Goal: which of 9 crystals that contain carbon has a Young's modulus of 234.39 GPa, within 10.00 GPa? Young's modulus calculated one candidate at a time, with LDA in SIESTA. Below is the formation energy for every candidate, taken from earlier calculations.

| candidate | structure | formation energy (eV/atom) |
|---|---|---|
| ZrTaC2 | P4/mmm | −0.856 |
| MoSiC2 | P-4m2 | 0.414 |
| SiSnC2 | P-6m2 | 1.185 |
| Zr2CN | P4/mmm | −1.748 |
| HfTiC2 | P4/mmm | −0.974 |
| HfNbC2 | P4/mmm | −0.869 |
| SiC | P6_3mc | −0.282 |
| Zr2PC | P4/mmm | −0.989 |
| HfC | rock salt | −1.089 |

Earlier results on crystals that contain carbon: as the formation energy rises, the Young's modulus mostly falls. A higher formation energy usually means a lower Young's modulus. This guides which candidate to try.

Started with HfNbC2. Got 537.88 GPa.

The value is too high. With a higher formation energy of 1.185 eV/atom, SiSnC2 is next and gives 99.78 GPa.

Linear estimate for formation energy: 0.554 eV/atom. MoSiC2 is closest among those left, with 0.414 eV/atom. Value 171.50 GPa.

Linear estimate: formation energy near −0.262 eV/atom. Nearest remaining candidate is SiC, at −0.282 eV/atom. Got 451.82 GPa.

End of search. Going by the results and the rule used, the formation energy we want is between −0.282 eV/atom and 0.414 eV/atom. No candidate left to try is in that window. Nearest so far: MoSiC2 (171.50 GPa).